Finding a target minimum direct gap among crystals that contain aluminium

Which of 11 crystals that contain aluminium has a minimum direct gap of 0.8 eV, within 0.1 eV? This is answered by calculating the minimum direct gap of one candidate at a time, with PBE+rVV10L in VASP.

For each candidate, the volume per atom is already known from previous calculations. These values are listed below.

| candidate | structure | volume per atom (Å³) |
|---|---|---|
| ScAlGa2N4 | P-42m | 12.09 |
| AlBAsN | R3m | 12.57 |
| LiLu4AlS8 | F-43m | 22.46 |
| AlAs | zinc blende | 23.35 |
| Sc2AlN3 | P-3m1 | 10.44 |
| AlBN2 | P3m1 | 8.31 |
| Y2AlN3 | P-3m1 | 12.54 |
| La2LuAlO6 | R3 | 14.01 |
| Al5Ga2InSb2As6 | Pm | 25.55 |
| YAlInN3 | P3m1 | 11.99 |
| GaAlAs2 | R3m | 23.40 |

Within crystals that contain aluminium, previous results show an opposite trend between the two properties: as the volume per atom increases, the minimum direct gap mostly decreases. The next candidate is chosen with this in mind.

Al5Ga2InSb2As6 is calculated first, with a result of 0.5 eV. Too low, so the next choice is GaAlAs2, whose volume per atom is smaller (23.40 Å³). The result is 0.7 eV. This crystal meets the target of 0.8 eV, which ends the search.